Target: a minimum direct gap of 3.79 eV for Si3GeO8 (Cmmm), within 0.01 eV. I vary the biaxial strain in the (001) plane and calculate with PBEsol, using VASP. The available settings are -0.5, 0, +0.5 and +1 %, and nothing in between.

I start at -0.5 %. It gives 3.91 eV.

I started at one end of the available settings and the value was too high. Every remaining setting lies on one side. With +0.5 % the value is 3.79 eV. That is within the tolerance, so I stop here.